Find the biaxial strain in the (001) plane at which GeO2 (rutile) has a maximum zone-centre phonon frequency without LO shift of 795.82 cm⁻¹, within 3.00 cm⁻¹. The runs use PBEsol in VASP 6.6.1. Runs are possible only at -1.2, 0, +1.2 and +2.4 %.

Start at 0 %: the result is 817.36 cm⁻¹. This is too high, and one run cannot show which way to go, so a second run is made at +2.4 %. It gives 776.61 cm⁻¹. By a straight line through the last two runs, the target lies at about +1.3 %. Running +1.2 %, the closest available, yields 796.09 cm⁻¹. Close enough to 795.82 cm⁻¹, within the tolerance. Done.

The following table summarizes every run described above, in order.

| strain (%) | max. phonon at Γ, no LO shift (cm⁻¹) |
|---|---|
| 0 | 817.36 |
| 2.4 | 776.61 |
| 1.2 | 796.09 |